Using LDA in VASP, we calculate the volume per atom of HfTi4CN4 (R3m) at several values of the biaxial strain in the (0001) plane until it reaches 9.52 Å³, within 0.02 Å³. Calculations are available only at -2.25, -1.5, -0.75 and 0 %, so the answer has to be chosen from among these settings.

Starting at -2.25 %, the result is 9.39 Å³. As the value we have is too low, we use the fact that stretching a crystal usually gives it more volume to decide where to go next. This points to -0.75 %, for which the calculation gives 9.57 Å³. Drawing a straight line through the last two results, we expect the target near -1.17 %. We therefore run at -1.5 %, the closest available setting, and obtain 9.48 Å³. Although 9.52 Å³ falls between the results for the neighbouring settings -1.5 % and -0.75 %, neither of them comes within the tolerance, so the search ends without a match. Of the two, -1.5 % comes closest with 9.48 Å³, and interpolating linearly between them puts the target near -1.17 %.